**Dependence of the lattice parameter a of Ti3GeO8 (R3m) on share of Ti replaced by Sn**

The share of Ti replaced by Sn at which the lattice parameter a of Ti3GeO8 (R3m) reaches 6.08 Å, within 0.01 Å, is determined from MACE-MPA-0 calculations performed with MACE 0.3.16. Runs could be performed at 0, 33.3, 66.7 and 100 % only.

The first run, at 100 %, gives 6.14 Å. The value from the first run at an extreme setting was found to be too high, which left settings on one side only. 33.3 % was taken next and gave 5.98 Å.

The target is estimated at roughly 75 % by a straight line through the last two points. The calculation is performed at the nearest available setting, 66.7 %, giving 6.08 Å. This result is within the tolerance, so the search was concluded.